Suppose we need the maximum zone-centre phonon frequency without LO shift of MgHgSe2 (R3m) to be 265 cm⁻¹, within 1 cm⁻¹. We find the biaxial strain in the (0001) plane that achieves this by calculating with PBE in Quantum ESPRESSO 7.5 at one setting after another. Only a fixed set of settings is available for the runs, namely -1.6, -0.8, 0, +0.8 and +1.6 %.

Our first calculation is at 0 %. The result is 258 cm⁻¹. The value is too low so far. Since one result says nothing about the direction, we try a second setting, +1.6 %, and obtain 255 cm⁻¹. We stepped the wrong way. Going the other way, to -1.6 %, gives 265 cm⁻¹. That is close enough to the target of 265 cm⁻¹, and no further runs were needed. In total the search took three runs.

For reference, all of these runs are collected in the following table, in the order they were carried out.

| strain (%) | max. phonon at Γ, no LO shift (cm⁻¹) |
|---|---|
| 0 | 258 |
| 1.6 | 255 |
| -1.6 | 265 |